Here we search for the biaxial strain in the (001) plane that gives Sr2HfTiO6 (P4/mmm) a minimum direct gap of 2.467 eV, within 0.005 eV, using PBEsol in Quantum ESPRESSO 7.5. Only the settings -1.5, 0, +1.5 and +3 % are available for runs.

At +1.5 %, the first result is 2.524 eV. That is too high, and one run does not show which way to go, so we try +3 %. It gives 2.466 eV. So the answer is +3 %, where the result is 2.466 eV. That took two runs.